This memo describes a search among 9 crystals that contain niobium for a crystal whose maximum zone-centre phonon frequency without LO shift is 579.1 cm⁻¹, within 20.0 cm⁻¹. Each candidate is calculated in turn with revPBE in SIESTA. The following table gives the mean nearest-neighbour distance of the candidates, based on earlier calculations.

```
candidate          mean nearest-neighbour distance (Å)
KNbO3 (R3m)                                      2.079
Hf3NbO8 (I-42m)                                  2.051
TaNbSb2 (Imm2)                                   2.828
TaNbN2 (Imm2)                                    2.233
NaNbS2 (P6_3/mmc)                                2.610
Ta2NbC3 (P-6)                                    2.173
NbV (CsCl type)                                  2.761
TaNb2C3 (R32)                                    2.277
Ta2NbP3 (P-6)                                    2.448
```

Earlier results for crystals that contain niobium show that those with a larger mean nearest-neighbour distance mostly have a lower maximum zone-centre phonon frequency without LO shift. This guides the choice of candidates.

The search begins with NbV. Its maximum zone-centre phonon frequency without LO shift is 230.8 cm⁻¹. The result is below the target. We therefore move to a crystal with a smaller mean nearest-neighbour distance, namely TaNbN2 (2.233 Å), which gives 575.2 cm⁻¹. This is the crystal the search was looking for.